# Searching among crystals of space group Cmmm for a chosen minimum direct gap

The target is a minimum direct gap of 3.10 eV, with a tolerance of 0.07 eV, and the candidates are 13 crystals of space group Cmmm. Their minimum direct gap is calculated one by one with SCAN in VASP. Before these calculations, the structures were relaxed with a different method, PBEsol.

For all candidates the mean atomic mass is available in advance, as shown below.

| candidate | mean atomic mass (u) |
|---|---|
| ZrTiO4 | 34 |
| SiSn3O8 | 43 |
| Ba2SrHf3O9 | 69 |
| Hf3SiO8 | 58 |
| ZrSnO4 | 46 |
| HfSnO4 | 60 |
| TiSi3O8 | 22 |
| SrLi2TaNbO7 | 41 |
| LaNbO4 | 49 |
| SiGeO4 | 27 |
| SiGe3O8 | 31 |
| TiGeO4 | 31 |
| LiAlBr4 | 59 |

For crystals of space group Cmmm, it is known from earlier results that the mean atomic mass and the minimum direct gap mostly rise together: those with a higher mean atomic mass tend to have a larger minimum direct gap. This served as a guide in choosing.

The first calculation is made for SiGe3O8 and gives 2.85 eV. With the result too low, ZrTiO4 is chosen next for its higher mean atomic mass of 34 u. It gives 2.70 eV. The result for ZrTiO4 moved away from the target, contrary to the rule of thumb, which shows that the mean atomic mass is not the only factor. The search nevertheless continues. Since the result lies below the target, the next candidate should have a higher mean atomic mass. This is SrLi2TaNbO7, with 41 u, and its calculation gives 2.28 eV. The calculation for SrLi2TaNbO7 departs from the expected trend and moves away from the target. This indicates that other factors besides the mean atomic mass play a part. The search continues with the remaining candidates. With the result too low, LiAlBr4 is chosen next for its higher mean atomic mass of 59 u. It gives 3.13 eV. This crystal therefore meets the target of 3.10 eV, and no further candidates need to be examined.